### Locating the biaxial strain in the (0001) plane at which Al2AsP (P3m1) attains a given minimum direct gap

The biaxial strain in the (0001) plane at which the minimum direct gap of Al2AsP (P3m1) attains 1.272 eV, within 0.030 eV, was located by means of LDA calculations in CP2K. Runs are available at 0, +1.2, +2.4 and +3.6 % and at no other settings.

An initial calculation at +2.4 % returned 1.549 eV.

The value is too high, and one point alone does not indicate the direction of the trend. A second run at +3.6 % gave 1.261 eV. The result is within the tolerance, and no further runs were needed. In total the search took two runs.